The search concerned 13 crystals of space group Cm. A density of 6.13 g/cm³, with a tolerance of 0.20 g/cm³, was to be found, and the candidates were calculated one at a time at the rev-vdW-DF2 level with VASP. The following table lists the candidates together with their known mean atomic mass.

| candidate | mean atomic mass (u) |
|---|---|
| NbW3SeS7 | 78.98 |
| Ti2Sn3Se5S5 | 67.13 |
| W2Mo2Te7S | 123.74 |
| Si2PbS | 73.86 |
| Sb4As2TeSe3 | 100.14 |
| ZrSn3Te8 | 122.35 |
| ZrSn3Se8 | 89.93 |
| Co3BrCl5 | 48.22 |
| GaIn3S4 | 67.80 |
| ZrSn3S8 | 58.65 |
| Sn4SbAs3Te8S2 | 105.90 |
| Sc2Te2S | 75.43 |
| ZnPb3O4 | 93.87 |

Among crystals of space group Cm, a higher mean atomic mass has mostly been found together with a higher density in earlier results. The choice of the next candidate is guided by this. The search was started with ZrSn3S8. Its density was found to be 4.22 g/cm³. A result below the target was obtained, so ZrSn3Se8 was selected, having a higher mean atomic mass of 89.93 u. The calculation gave 5.70 g/cm³. A linear estimate from the last two results placed the target at a mean atomic mass of about 99.02 u. The nearest candidate left was Sb4As2TeSe3 (100.14 u), which gave 6.10 g/cm³. This crystal is therefore the one that was sought, and the search is ended.